Finding one of the films that contain tin with the wanted ionisation energy

We set out to find which of 11 films that contain tin has an ionisation energy of 5.357 eV, within 0.080 eV, calculating the ionisation energy with r2SCAN in VASP for one candidate at a time.

For each of the candidates, the mean nearest-neighbour distance is available from previous calculations, as shown below.

| candidate | crystal structure | film | mean nearest-neighbour distance (Å) |
|---|---|---|---|
| PbSnS2(010) | Amm2 | 10.3 Å | 2.5851 |
| Sn3Te2Se(11-20) | P-3m1 | 4.4 Å | 2.8504 |
| CdSnAs2(110) | I-42d | 8.7 Å | 2.6030 |
| SnPb4Te5(11-20) | R-3m | 9.1 Å | 3.0377 |
| SnTe(110) | rock salt | 4.5 Å | 2.9555 |
| Sr2TiSnO6(100) | P4/mbm | 11.3 Å | 2.0374 |
| MgSnAs2(110) | I-42d | 6.5 Å | 2.5765 |
| ZnSnO3(0001) | R-3 | 4.7 Å | 1.9303 |
| ZnSnAs2(110) | I-42d | 4.1 Å | 2.4665 |
| Cs2SnI6(111) | Fm-3m | 20.0 Å | 3.1567 |
| HfSnO4(110) | I4_1md | 7.2 Å | 1.9981 |

Earlier results for films that contain tin show that those with a larger mean nearest-neighbour distance mostly have a lower ionisation energy, and this was used to guide the choice of candidates.

1. The first candidate was Sn3Te2Se(11-20), whose ionisation energy came out as 4.878 eV.
2. This is too low, so we turned next to a crystal with a smaller mean nearest-neighbour distance, namely CdSnAs2(110), whose mean nearest-neighbour distance is 2.6030 Å. It gave 5.173 eV.
3. Following a straight line through the previous two results, we looked for a mean nearest-neighbour distance near 2.4487 Å. The best match left was ZnSnAs2(110), with 2.4665 Å, and it gave 5.343 eV.

With this result the sought crystal had been found, and no further candidates were examined.